Screening crystals of space group Pm for a given band gap

Using PBEsol in Quantum ESPRESSO, I calculate the band gap of one candidate at a time, looking among 11 crystals of space group Pm for a value of 3.862 eV within 0.200 eV. The table below lists the mean nearest-neighbour distance of every candidate, taken from earlier calculations.

```
candidate     mean nearest-neighbour distance (Å)
Ba2C2S2IN2Cl                                2.020
YSc4InN6                                    2.233
Ti3VSi2Ge2                                  2.485
Y2Al3Ga3N8                                  1.950
Ga2In2As3N                                  2.284
Ni3IrSi3Ge                                  2.316
GaInSbP                                     2.503
Ba3PbS4O12                                  1.764
Al6GaBN8                                    1.810
ZrTi2Pb3O9                                  2.019
Hf2Ni2Si3Ge                                 2.435
```

Guide for the choice: in earlier results for crystals of space group Pm, crystals with a larger mean nearest-neighbour distance have mostly had a smaller band gap.

The first candidate is GaInSbP, and its band gap comes out as 0.000 eV. Below the target, so the next candidate should have a smaller mean nearest-neighbour distance. Y2Al3Ga3N8, at 1.950 Å, gives 2.268 eV. Too low. I pick Ba3PbS4O12, with a smaller mean nearest-neighbour distance of 1.764 Å, and get 4.175 eV. Drawing a straight line through the last two points, I expect the target at a mean nearest-neighbour distance of roughly 1.795 Å. I pick Al6GaBN8 (1.810 Å) and get 3.722 eV. This crystal fits the requirement. Search complete.